**Selecting a crystal by its change in volume per atom from among titanium-doped crystals**

Which of the 8 titanium-doped crystals reaches a change in volume per atom of −1.85 %, within 0.09 %? The candidates are calculated in turn with r2SCAN+SOC, using the unnamed code. For each candidate, the distance to the site's neighbours has already been calculated. These values are collected in the following table.

```
candidate  crystal structure                      defect  mean distance to neighbours (Å)
Nb2GaC              P6_3/mmc  Ti-doped, cell of 32 atoms                            2.131
MgBi2O6             P4_2/mnm  Ti-doped, cell of 36 atoms                            1.983
VRu                CsCl type  Ti-doped, cell of 32 atoms                            2.591
VMoB4                   Pmmm  Ti-doped, cell of 24 atoms                            2.351
LuH2                fluorite  Ti-doped, cell of 24 atoms                            2.008
Sc4C3                  I-43d  Ti-doped, cell of 56 atoms                            2.066
VIr3              Cu3Au type  Ti-doped, cell of 32 atoms                            2.721
NbCu3S4                P-43m  Ti-doped, cell of 32 atoms                            2.270
```

Since earlier results for titanium-doped crystals show that a larger distance to the site's neighbours mostly comes with a larger change in volume per atom, the candidates are chosen with this in mind. The first candidate is Ti-doped Sc4C3, and its change in volume per atom comes out as −0.63 %. Since the value lies above the target, Ti-doped MgBi2O6 follows, with its smaller distance to the site's neighbours of 1.983 Å. It yields −1.81 %. With this value the target of −1.85 % is met within the tolerance, and this crystal is taken as the one sought.